I looked for a crystal with a minimum direct gap of 2.071 eV, within 0.090 eV, among 12 films with (110) faces, working through them one at a time with r2SCAN in the unnamed plane-wave code. The table below lists the mean nearest-neighbour distance of each candidate, taken from earlier calculations.

| candidate | crystal structure | film | mean nearest-neighbour distance (Å) |
|---|---|---|---|
| LiGe2N3(110) | Cmc2_1 | 9.6 Å | 1.83 |
| GaAlSb2(110) | I-42d | 8.7 Å | 2.65 |
| BaSrBiCl(110) | P4/mmm | 13.2 Å | 3.27 |
| ZnMoO4(110) | P2/c | 10.8 Å | 1.82 |
| PbSe(110) | rock salt | 8.6 Å | 2.86 |
| BeSnAs2(110) | I-42d | 7.9 Å | 2.33 |
| AgGaS2(110) | I-42d | 14.0 Å | 2.32 |
| LiF(110) | rock salt | 15.6 Å | 1.95 |
| LaNiBi(110) | half-Heusler | 4.7 Å | 2.49 |
| SnPbO3(110) | Cmcm | 12.4 Å | 2.10 |
| BAs(110) | zinc blende | 15.2 Å | 2.05 |
| ZnO(110) | P4_2/mnm | 17.6 Å | 1.92 |

Since earlier results for films with (110) faces show that a larger mean nearest-neighbour distance mostly comes with a smaller minimum direct gap, I let this guide the choice.

For BaSrBiCl(110), the first one I calculated, the result was 0.690 eV.

Since the result was below the target, I moved to GaAlSb2(110), with a smaller mean nearest-neighbour distance of 2.65 Å, and got 1.424 eV.

The last two results, joined by a straight line, point to a mean nearest-neighbour distance of about 2.10 Å. Among the remaining crystals SnPbO3(110) is closest, with 2.10 Å, and it gave 2.190 eV.

A linear estimate from the last two results gives a mean nearest-neighbour distance of roughly 2.19 Å, so I took AgGaS2(110), the nearest of those left at 2.32 Å, and got 2.020 eV.

This is therefore the crystal the search was meant to find, reached after four runs.